At which pressure does the lattice parameter a of TaAlRu2 (Heusler) reach 6.054 Å, within 0.005 Å? Calculations with MS2 in VASP 6.6.1 answer this. Only the settings 0, 5, 10 and 15 GPa are available for runs.

The search begins at 15 GPa, with a result of 6.024 Å. The value so far is too low. It is known that pressure usually shortens the lattice parameters. The next run therefore used 10 GPa and gave 6.056 Å. This matches the target within the tolerance, so the search ends after two runs.